Here we search for the share of Ge replaced by Si that gives ZnGeN2 (Pna2_1) a lattice parameter b of 6.3261 Å, with a tolerance of 0.0080 Å, by running LDA calculations in VASP. Runs are available at 0, 25, 50, 75 and 100 % and at no other settings.

To begin, we try 100 %. The result is 6.1860 Å.

The value from the first run, made at the end of the range, is too low. The remaining settings all lie on one side, so 75 % comes next. It yields 6.2283 Å.

Drawing a straight line through the last two results, we expect the target near 17 %. We run at 25 %, the closest setting we can use, and get 6.3111 Å.

We moved in the right direction, just not far enough. At 0 % we get 6.3514 Å.

The search ends without a match. The settings 0 % and 25 % sit next to each other, and the target of 6.3261 Å falls between their results, yet both miss the tolerance. Of the two, 25 % comes closest with 6.3111 Å. If we draw a straight line between the two results, it meets the target at roughly 16 %.